Choosing among crystals of three elements by effective electron mass

The task is to find, among 14 crystals of three elements, a crystal whose effective electron mass is 0.707 mₑ. A deviation of 0.020 mₑ is allowed. The calculations use PBEsol in VASP 6.6.1, one crystal after another.

Start with what is known. Earlier calculations give the following minimum direct gaps for the candidates.

| candidate | minimum direct gap (eV) |
|---|---|
| Cu2IBr (R3m) | 0.574 |
| Ba4Ti3O10 (Cmce) | 2.021 |
| Zr3SiO8 (C2/m) | 2.482 |
| Ga6InN7 (R3m) | 0.698 |
| Na3GaO3 (C2/m) | 2.514 |
| GaInO3 (Pnma) | 1.777 |
| MgBeSe2 (P3m1) | 2.554 |
| AlCuF4 (Cmmm) | 0.568 |
| MgMnO3 (R-3) | 1.861 |
| ZrHfO4 (C2) | 4.748 |
| ZnCd6S7 (Cm) | 1.086 |
| Mg3Cd2O5 (I4/mmm) | 2.076 |
| AlPSe4 (I-4) | 1.506 |
| LiAuI2 (R3m) | 0.521 |

Among crystals of three elements, a larger minimum direct gap mostly goes with a larger effective electron mass. This is known from earlier results, and it guides our choice. Start with Mg3Cd2O5. Its effective electron mass is 0.226 mₑ. This is too low. So we pick a crystal with a larger minimum direct gap: MgBeSe2, with 2.554 eV. It gives 0.205 mₑ. The value for MgBeSe2 went away from the target. The minimum direct gap is clearly not the only factor. The search continues. We are too low. A crystal with a larger minimum direct gap should help. ZrHfO4 has 4.748 eV and gives 0.694 mₑ. This crystal is the one we were looking for.